Which of the crystals that contain barium meets a maximum zone-centre phonon frequency without LO shift target

Aim: among 14 crystals that contain barium, find one with a maximum zone-centre phonon frequency without LO shift of 766.54 cm⁻¹, within 30.00 cm⁻¹. Candidates are calculated one by one with PET-OMat-S in UPET.

Mean nearest-neighbour distance of each candidate, from earlier calculations:

| candidate | mean nearest-neighbour distance (Å) |
|---|---|
| BaNbPt4 (F-43m) | 2.89 |
| BaCdSeO (Cmcm) | 2.51 |
| BaZn4Pb7S12 (Pm) | 2.54 |
| BaS (rock salt) | 3.23 |
| BaZnTeSe (R3m) | 2.98 |
| BaNiCu2 (R3m) | 2.60 |
| BaZn2Ni (R3m) | 2.68 |
| Ba2NaLiP2 (P-62m) | 3.04 |
| KBaTa2O6 (Fm-3m) | 2.21 |
| Ba3Te2Se (P-6m2) | 3.47 |
| Ba2VAsO6 (P4/mmm) | 2.15 |
| Ba4MgZnAs4 (I222) | 2.93 |
| Ba2ScTaO6 (Fm-3m) | 2.21 |
| BaRu2Sb2S (P4/mmm) | 2.64 |

For crystals that contain barium, mean nearest-neighbour distance and maximum zone-centre phonon frequency without LO shift have mostly moved in opposite directions in earlier results: a larger mean nearest-neighbour distance, a lower maximum zone-centre phonon frequency without LO shift. Candidates are picked accordingly. Run 1: BaS. Result 135.86 cm⁻¹. A smaller mean nearest-neighbour distance should raise the result. Candidate KBaTa2O6 (2.21 Å) gives 793.54 cm⁻¹. That matches the target within tolerance. The search ends with this crystal.